Which of 10 bismuth-doped crystals gives a substitution energy of 1.419 eV? We accept results within 0.300 eV. Calculations use SevenNet-l3i5 in SevenNet, one candidate at a time.

For each candidate, the distance to the site's neighbours is known from earlier calculations. The table lists these values.

\begin{tabular}{lrrr}
\hline
candidate & crystal structure & defect & mean distance to neighbours (Å) \\
\hline
Nb3Ge & Pm-3n & Bi-doped, cell of 32 atoms & 3.00 \\
Ba3In2SeO5 & P4/mmm & Bi-doped, cell of 44 atoms & 3.99 \\
ZrHfGe2O8 & I-4 & Bi-doped, cell of 24 atoms & 2.14 \\
SiGe2Sn3N8 & Imm2 & Bi-doped, cell of 28 atoms & 2.33 \\
PbTe & rock salt & Bi-doped, cell of 32 atoms & 3.22 \\
Ta2Cd2O7 & Fd-3m & Bi-doped, cell of 44 atoms & 2.38 \\
TaSe2 & – & Bi-doped, sheet, cell of 36 atoms & 3.03 \\
HfGeO4 & P6\_3mc & Bi-doped, cell of 36 atoms & 2.15 \\
Hf3SnO8 & Immm & Bi-doped, cell of 24 atoms & 2.24 \\
MgSiO3 & C2/c & Bi-doped, cell of 40 atoms & 2.12 \\
\hline
\end{tabular}

The choice is guided by earlier results for bismuth-doped crystals. They show that a larger distance to the site's neighbours mostly comes with a lower substitution energy. The first candidate is Bi-doped SiGe2Sn3N8. Its substitution energy comes out as 2.662 eV. Too high. We move to a larger distance to the site's neighbours and try Bi-doped Nb3Ge (3.00 Å). The result is 1.557 eV. This crystal matches the target within the tolerance. The search is done.